**Searching crystals that contain gallium for a given mean nearest-neighbour distance**

Among 10 crystals that contain gallium, one with a mean nearest-neighbour distance of 2.3134 Å is sought, within 0.0400 Å. The mean nearest-neighbour distance comes from PBEsol runs in Quantum ESPRESSO, one candidate after the other. For every candidate the mean atomic mass is known in advance:

| candidate | mean atomic mass (u) |
|---|---|
| AlGaIn2N4 (I-4) | 47.8 |
| La6GaIn8Ge (I4/m) | 118.4 |
| Ga2Sn (P6_3/mmc) | 86.1 |
| ScGaCu2O4 (P-6m2) | 38.2 |
| GaCuPCl (I2_12_12_1) | 49.9 |
| GaIn3As2P2 (Pm) | 78.2 |
| Ga3In3AsP5 (Cm) | 65.3 |
| GaCdSbSe (R3m) | 95.7 |
| AlGa2P3 (Imm2) | 43.2 |
| Ga2InAs2N (P3m1) | 69.7 |

Earlier results for crystals that contain gallium show that those with a higher mean atomic mass mostly have a larger mean nearest-neighbour distance. This guides the choice of candidate. The search starts with Ga2Sn, which gives 2.8941 Å. That is too high, so the next candidate has a lower mean atomic mass: AlGaIn2N4, at 47.8 u. It gives 1.9702 Å. Linear estimate: a mean atomic mass of about 62.0 u. Nearest remaining candidate: Ga3In3AsP5, at 65.3 u. Result: 2.4082 Å. Since the value is too high, GaCuPCl is tried next for its lower mean atomic mass of 49.9 u. It gives 2.2890 Å. A match. Search finished after four runs.